### Finding a target density among crystals of two elements

Which of these 8 crystals of two elements reaches a density of 11.0 g/cm³, to within 0.2 g/cm³? Candidates were calculated one by one, PBE+D3(BJ) in VASP.

For guidance, the known mean atomic mass of every candidate is listed below.

```
candidate	structure	mean atomic mass (u)
PbAs8	P-3m1	89.62
BeF	R-3m	14.01
Re2P3	P-3m1	93.07
HfO2	CdI2 type	70.16
ZrS	rock salt	61.64
SrO	P6_3/mmc	51.81
Mg2C	CdI2 type	20.21
AlNi3	Cu3Au type	50.77
```

Previous results for crystals of two elements say that a higher mean atomic mass mostly means a higher density, at least within this group. The search relies on that.

1. The calculated density of HfO2, the first candidate, is 8.4 g/cm³.
2. Since the value is too low, a higher mean atomic mass is needed. Re2P3, with 93.07 u, gives 10.9 g/cm³.

This crystal meets the target within the tolerance. Total: two runs.